Which of 12 crystals of space group Pm that contain nitrogen has a band gap of 1.20 eV, within 0.10 eV? To answer this, the band gap is computed with r2SCAN+rVV10, using VASP, for one candidate at a time. The atomic positions and cell shapes were optimized in advance with another method, PBE. Each candidate's mean atomic mass is known beforehand and appears in the following table.

```
candidate   mean atomic mass (u)
InAlN2                     42.45
GeSn5N8                    55.59
GaAl3N4                    25.84
Al4Ga4P3N5                 34.36
AlGa3In4N8                 50.47
ScAl2InN4                  33.72
GeSn2N4                    52.30
ScAlGa2N4                  33.43
ScAl2GaN4                  28.08
GaInN2                     53.14
Si4GeSnN8                  29.70
Al3GaIn4N8                 45.13
```

Earlier results for crystals of space group Pm that contain nitrogen show that those with a higher mean atomic mass mostly have a smaller band gap. This guides the choice of candidates.

1. The search begins with ScAl2InN4, and the calculation gives 2.58 eV.
2. The value exceeds the target. The next choice is Al3GaIn4N8, which has a higher mean atomic mass of 45.13 u, and the calculation gives 1.07 eV.
3. A straight line fitted to the previous two results reaches the target at a mean atomic mass of about 44.15 u. Of those not yet calculated, InAlN2 (42.45 u) comes nearest and yields 1.21 eV.

This is close enough to the target of 1.20 eV, and the search among the crystals ends here.